**Screening films with (11-20) faces that contain copper for a target work function**

The task is to find, among 12 films with (11-20) faces that contain copper, one with a work function of 4.50 eV to within 0.03 eV. I run r2SCAN in the unnamed plane-wave code for one candidate after another. The mean nearest-neighbour distance of each candidate is known from earlier calculations and is listed below.

\begin{tabular}{lrrr}
\hline
candidate & crystal structure & film & mean nearest-neighbour distance (Å) \\
\hline
CuAu(11-20) & WC type & 8.6 Å & 2.55 \\
Al4CuPt(11-20) & R-3m & 6.2 Å & 2.46 \\
CuAuPdSn2(11-20) & P3m1 & 6.7 Å & 2.64 \\
Al6Ni2CuPt(11-20) & P3m1 & 8.2 Å & 2.42 \\
La2CoCuO6(11-20) & R-3 & 5.5 Å & 1.94 \\
CuAuSn2(11-20) & P312 & 11.0 Å & 2.64 \\
ZnCu(11-20) & R-3m & 3.9 Å & 2.50 \\
InCuO2(11-20) & P3m1 & 7.0 Å & 1.96 \\
Sr5Al3Cu2Ge5(11-20) & – & 11 Å, Cu at the surface & 2.65 \\
Al3Ga3Cu3Ir(11-20) & – & 8 Å, Ga at the surface & 2.45 \\
Al3Cu2(11-20) & P-3m1 & 4.1 Å & 2.48 \\
ScCu2N2Cl(11-20) & P-6m2 & 4.8 Å & 1.98 \\
\hline
\end{tabular}

The choice follows what earlier results show for films with (11-20) faces that contain copper, namely that the work function tends to fall as the mean nearest-neighbour distance rises.

For La2CoCuO6(11-20), the first candidate, the work function comes out as 5.36 eV. That is too high, so I take a crystal with a larger mean nearest-neighbour distance next: Al6Ni2CuPt(11-20), whose mean nearest-neighbour distance is 2.42 Å. It gives 4.81 eV. The result is above the target. Next is CuAu(11-20), with a larger mean nearest-neighbour distance of 2.55 Å, which gives 4.82 eV. The rule of thumb fails for CuAu(11-20): its result is further from the target. So the mean nearest-neighbour distance does not settle it, and I keep searching. Since that is too high, we pick CuAuPdSn2(11-20), whose mean nearest-neighbour distance is larger at 2.64 Å. Its result is 4.49 eV. That matches the target of 4.50 eV within the tolerance, and I stop after four runs.